Finding the pressure at which BaS (rock salt) reaches a chosen maximum zone-centre phonon frequency without LO shift

Here I looked for the pressure that gives BaS (rock salt) a maximum zone-centre phonon frequency without LO shift of 154 cm⁻¹, allowing a deviation of 1 cm⁻¹. All runs used PBEsol in Quantum ESPRESSO 7.5. Keep in mind that we can only run the calculations at 0, 0.5, 1 and 1.5 GPa, so the answer has to be one of those settings.

A first run at 1.5 GPa gives 157 cm⁻¹. Starting at an extreme setting has a useful consequence here: the value was too high, so every remaining candidate lies on the same side. The next run used 0.5 GPa and returned 150 cm⁻¹. A linear estimate from the last two runs suggests 1.07 GPa. I ran the nearest available setting, 1 GPa, and got 154 cm⁻¹. Since this is within the tolerance, the search is finished, with three runs in total.